**Selection among crystals that contain boron by effective electron mass**

Problem: from 11 crystals that contain boron, find a crystal with an effective electron mass of 0.584 mₑ (tolerance 0.010 mₑ). The effective electron mass is computed with PBE in ABINIT for one candidate at a time.

For each candidate, the table lists the band gap obtained in earlier calculations.

| candidate | band gap (eV) |
|---|---|
| Al3BN4 (P3m1) | 4.21 |
| InB2P3 (R3) | 0.49 |
| Ga4B3P7 (Cm) | 0.65 |
| ScAlGaBP4 (P1) | 0.86 |
| KBH4 (F-43m) | 6.21 |
| AlBN2 (P-4m2) | 3.08 |
| BaScAlB2O7 (R3) | 4.56 |
| Al3BP2N2 (Pm) | 0.61 |
| B6Sb (R-3m) | 2.00 |
| AlGaInB3P3N3 (P3) | 0.50 |
| Al3B2As3P2 (R3m) | 0.62 |

For crystals that contain boron, earlier results indicate that a larger band gap mostly goes with a larger effective electron mass. The search uses this relation.

The first candidate is Al3BP2N2. Its effective electron mass comes out as 0.373 mₑ. A candidate with a larger band gap should bring the value up. The next one is AlBN2, whose band gap is 3.08 eV, and it gives 0.426 mₑ. Since the value falls short of the target, we turn to a crystal with a larger band gap, BaScAlB2O7 (4.56 eV). Its result is 0.582 mₑ. This crystal is the one sought, and the search ends.